From a set of 10 crystals that contain manganese, a crystal with a maximum zone-centre phonon frequency without LO shift of 318 cm⁻¹ (tolerance 30 cm⁻¹) is sought. The calculations are carried out with PBEsol in SIESTA 5.4.2, for one candidate at a time.

The values of the mean atomic mass, known beforehand for all candidates, are given in the table below.

```
candidate,mean atomic mass (u)
MnB2 (P6/mmm),25.5
MnFeCoNi (Pmmm),57.1
MgMnO2 (P3m1),27.8
MnAlAu2 (Heusler),119.0
MnSb (NiAs type),88.3
Mn2TeSe (P3m1),79.1
MnAlCu2 (Heusler),52.3
MnZnO3 (I4/mcm),33.7
MnPb (CsCl type),131.1
MnFe (CsCl type),55.4
```

In earlier results for crystals that contain manganese, those with a higher mean atomic mass have, for the most part, a lower maximum zone-centre phonon frequency without LO shift. The selection of candidates takes this into account. The search begins with MnSb, for which the calculated maximum zone-centre phonon frequency without LO shift is 235 cm⁻¹. With the value too low, Mn2TeSe is chosen next for its lower mean atomic mass of 79.1 u. The calculation returns 229 cm⁻¹. The result for Mn2TeSe runs against the expected trend, moving away from the target. The mean atomic mass therefore offers only partial guidance, and the search continues. With the value too low, MnFeCoNi is chosen next for its lower mean atomic mass of 57.1 u. The calculation returns 307 cm⁻¹. With this result inside the tolerance, the crystal sought has been found after three runs.